Solution: the biaxial strain in the (0001) plane needed for a given density of Ga2In2Se3S (P3m1)

We look for the biaxial strain in the (0001) plane that brings the density of Ga2In2Se3S (P3m1) to 5.21 g/cm³, allowing a deviation of 0.01 g/cm³. Each run uses PBE+D3(BJ) in Quantum ESPRESSO. Keep in mind that the crystal can be computed at -1.5, -1, -0.5 and 0 % only.

A first run is made at 0 %, and it gives 5.10 g/cm³. It is known that stretching a crystal usually lowers its density. Since the value so far is too low, this points the search toward -1 %, and that setting gives 5.17 g/cm³. The linear estimate from the last two runs is about -1.57 %. The closest setting we can use is -1.5 %, and there the result is 5.21 g/cm³. The search is therefore complete after three runs, with the result within the tolerance.